Among 15 silicon vacancies, which one has a defect formation energy of −0.96 eV, within 0.20 eV? PBEsol calculations in VASP are run for one candidate at a time.

The table below gives the outward shift of the neighbours of every candidate. These values come from earlier calculations.

| candidate | crystal structure | defect | mean outward shift of neighbours (Å) |
|---|---|---|---|
| SrAl2Si2 | P-3m1 | Si vacancy, cell of 29 atoms | −0.06 |
| WSi2 | I4/mmm | Si vacancy, −3.6% biaxial strain in the (001) plane, cell of 26 atoms | −0.03 |
| Si4SnC5 | R3m | Si vacancy (site 4 of 4), cell of 39 atoms | 0.27 |
| Ti2SiGe | Pmmm | Si vacancy, cell of 31 atoms | −0.02 |
| YRu2Si2 | I4/mmm | Si vacancy, cell of 24 atoms | −0.13 |
| CaMnSi | P4/nmm | Si vacancy, cell of 23 atoms | −0.03 |
| Si3C | P-4m2 | Si vacancy (next to 4 Si), cell of 31 atoms | −0.25 |
| Be2SiGeAs4 | I-4 | Si vacancy, cell of 39 atoms | −0.23 |
| ZrTi3Si8 | Amm2 | Si vacancy (next to 4 Si and 4 Ti), cell of 35 atoms | −0.02 |
| Si5GeSnC5 | Cm | Si vacancy (site 2 of 5), cell of 35 atoms | 0.34 |
| Nb2MoSi6 | C222 | Si vacancy (next to 3 Mo, 2 Nb and 9 Si), cell of 35 atoms | −0.05 |
| Si5Ge6Sn | Cm | Si vacancy (site 2 of 5), cell of 35 atoms | −0.19 |
| TaSiC2 | P3m1 | Si vacancy (site 2 of 3), cell of 35 atoms | 0.26 |
| SiC | R3m | Si vacancy (site 1 of 5), cell of 39 atoms | 0.26 |
| Si3SnO8 | Cmmm | Si vacancy (site 1 of 2), cell of 23 atoms | 0.15 |

Among silicon vacancies, those with a larger outward shift of the neighbours mostly have a higher defect formation energy. The search uses this.

First candidate: the Si vacancy in YRu2Si2, with 4.78 eV. That is too high. So the next candidate has a smaller outward shift of the neighbours: the Si vacancy in Si3C, with −0.25 Å. It gives −1.00 eV. This is the crystal searched for. The search ends.